The target is a density of 4.7 g/cm³, within 0.2 g/cm³, among 12 crystals that contain potassium. We evaluate the candidates singly with PBEsol in VASP. The following table lists the mean atomic mass, known beforehand for every candidate.

```
candidate             mean atomic mass (u)
KRu2BiO6 (P4/mmm)                       55
RbKI2O8 (R-3m)                          42
KLiWCl6 (F-43m)                         49
K2ZnH4 (I4/mmm)                         21
K2H2SO (Pm)                             21
KHgSe (C2/m)                           106
Cs3KPd2Cl8 (Fmmm)                       67
K2NiCl4 (P4/mmm)                        40
K4AuPd3Pb4 (C222)                      125
K2PdCl4 (I4/mmm)                        47
KCdAs (P4/nmm)                          75
KSrZrNbO6 (P4_2/mmc)                    41
```

Among crystals that contain potassium, a higher mean atomic mass mostly goes with a higher density, according to earlier results. The search uses this to pick the next candidate. The search starts with K2H2SO and yields 1.9 g/cm³. The result falls short of the target. We therefore pick Cs3KPd2Cl8, whose mean atomic mass is higher at 67 u, and obtain 3.2 g/cm³. A linear estimate from the last two results suggests a mean atomic mass of about 120 u. Among those left, K4AuPd3Pb4 is nearest, at 125 u. Its result is 8.1 g/cm³. From a linear estimate, the target lies at a mean atomic mass of about 85 u. Among the candidates left, KCdAs is closest with 75 u, giving 4.7 g/cm³. It is the crystal the search is after, so no further candidate is checked.